Results of the minimum direct gap search over crystals of space group C2/m

To find which of 10 crystals of space group C2/m reaches a minimum direct gap of 4.55 eV (within 0.20 eV), I calculated candidates one after the other using PBEsol in VASP. For the geometries, I used structures relaxed with PBE.

Here are the known values of the mean atomic mass for all the candidates.

| candidate | mean atomic mass (u) |
|---|---|
| GaBiO3 | 65.3 |
| Sc2InN3 | 41.1 |
| ZrTiO4 | 33.8 |
| As2Te3 | 106.5 |
| Y2Si2O7 | 31.5 |
| MgSiO3 | 20.1 |
| BiSbTe2S | 123.6 |
| LuGaO3 | 58.5 |
| Sc3AlN4 | 27.2 |
| TlAu3S2 | 143.2 |

Among crystals of space group C2/m, a higher mean atomic mass has mostly gone with a smaller minimum direct gap in earlier results. That steered which candidate I picked next.

TlAu3S2 came first and gave 0.72 eV. To bring the value up, I chose Sc2InN3, with a lower mean atomic mass of 41.1 u, and it gave 1.25 eV. Since the result was too low, I moved to a crystal with a lower mean atomic mass, MgSiO3 (20.1 u), and got 4.64 eV. This one fits, and the search ended after three runs.